The question for Ge2N2O (Cmc2_1) is at which biaxial strain in the (010) plane its mean nearest-neighbour distance reaches 1.808 Å, within 0.001 Å. We answer it with PBE calculations in GPAW 26.7.0. The calculations can be done at -3, -2, -1 and 0 % and at no other settings.

The first run, at 0 %, gives 1.816 Å.

Our current value was too high. Physics helps here: stretching a crystal usually moves its atoms apart. That fixes the side of the next setting, -1 %, and the run there gave 1.812 Å.

A linear estimate from the two most recent runs gives about -2.0 %. The nearest available setting is -2 %, which yields 1.808 Å.

The value is within the tolerance, and we stopped the search at this point, after three runs in total.